Locating the strain along [1-100] under uniaxial stress at which MoTe2 (P6_3/mmc) attains a required effective hole mass

The aim here is to find the strain along [1-100] under uniaxial stress for which MoTe2 (P6_3/mmc) has an effective hole mass of 1.34 mₑ, to within 0.01 mₑ. Calculations were carried out with the unnamed code at the rVV10 level. Runs are available at 0, +1.2, +2.4 and +3.6 % and at no other settings.

At 0 %, the calculated value is 1.42 mₑ. Since the first run was made at an extreme setting and the value obtained was too high, the remaining settings all lie on one side. Of these, +1.2 % is the next, and it gives 1.36 mₑ. The last step went in the right direction but not far enough, so the next run was made further on, at +3.6 %. It gives 1.24 mₑ. The results at +1.2 % and +3.6 % enclose the target. A run at the intermediate setting +2.4 % gives 1.30 mₑ. Settings +1.2 % and +2.4 % are adjacent among those available, and the target of 1.34 mₑ lies between their results, yet neither result falls within the tolerance. The closer of the two is +1.2 %, with 1.36 mₑ. A linear interpolation between the two results reaches the target at about +1.6 %.